At which strain along [010] under uniaxial stress does the volume per atom of Si3Ge2 (C2/m) come to 22.81 Å³, within 0.01 Å³? Calculations with GFN1-xTB in tblite answer this. Runs are available only at the following settings: -3, -2, -1 and 0 %.

A first run at -2 % yields 22.73 Å³. So far the result is too low. It is known that stretching a crystal usually gives it more volume, which points the search toward 0 %. That run gives 22.89 Å³. A linear estimate from the last two runs points to about -1.0 %. The run is made at -1 %, the nearest available setting, and yields 22.81 Å³. The result lies within the tolerance, and the search is finished.